Setting the mean nearest-neighbour distance of AuBiCl4 (Cmmm) by means of the pressure

This section determines the pressure at which AuBiCl4 (Cmmm) has a mean nearest-neighbour distance of 2.591 Å, to within 0.004 Å, using PBE+D3(BJ) calculations in the unnamed code. Only a fixed set of settings could be run, namely 0, 1.5, 3 and 6 GPa.

I began at 0 GPa, which gave 2.680 Å. The last result was too high, and because pressure usually brings the atoms closer together, the following run used 1.5 GPa. It returned 2.667 Å. The change was in the right direction but too small. A run at 6 GPa gave 2.592 Å. This is within the tolerance, so the search ended there after three runs.

The table below collects each of these runs in chronological order.

| pressure (GPa) | mean nearest-neighbour distance (Å) |
|---|---|
| 0 | 2.680 |
| 1.5 | 2.667 |
| 6 | 2.592 |